### Searching crystals of space group Cmcm for a target mean nearest-neighbour distance

There are 14 crystals of space group Cmcm to choose from. We want one with a mean nearest-neighbour distance of 1.83 Å, give or take 0.05 Å. Each candidate is calculated in turn with r2SCAN in VASP 6.6.1.

Here are the candidates with their mean atomic mass, which is already known.

| candidate | mean atomic mass (u) |
|---|---|
| CaBi2 | 152.68 |
| LaCoGe2 | 85.78 |
| LaPt | 167.00 |
| ReB | 98.51 |
| La3TaO7 | 64.52 |
| Ti2Pd3 | 83.00 |
| SrPd | 97.02 |
| CuAgAu2Sn2 | 133.80 |
| Li2SeO4 | 22.41 |
| WB | 97.33 |
| CaVO3 | 27.80 |
| HfSi | 103.29 |
| Al2O3 | 20.39 |
| MgAl2Cu | 35.45 |

Earlier results for crystals of space group Cmcm show a pattern. Those with a higher mean atomic mass mostly have a larger mean nearest-neighbour distance. This guides the choice of the next candidate.

For LaPt, the first candidate, the mean nearest-neighbour distance is 3.04 Å.

That is too high. So the next crystal should have a lower mean atomic mass. We pick MgAl2Cu, with 35.45 u. It gives 2.52 Å.

To bring the value down, we need a lower mean atomic mass. Al2O3 has 20.39 u and gives 1.86 Å.

That matches the target of 1.83 Å. The search ends here, after three runs.